**LaC2 (I4/mmm): pressure needed for a given mean nearest-neighbour distance**

At which pressure does LaC2 (I4/mmm) have a mean nearest-neighbour distance of 1.727 Å? Tolerance 0.001 Å. Runs use PBEsol in VASP. Settings are limited to 0, 4, 8 and 12 GPa. Other values cannot be run.

Initial setting 0 GPa. Got 1.736 Å. The result is too high. From physics, pressure usually brings the atoms closer together. So the search goes to 8 GPa. It gives 1.718 Å. From a straight line through the last two results: about 4.0 GPa. Nearest setting, 4 GPa, gives 1.727 Å. That is within the tolerance. We stop here.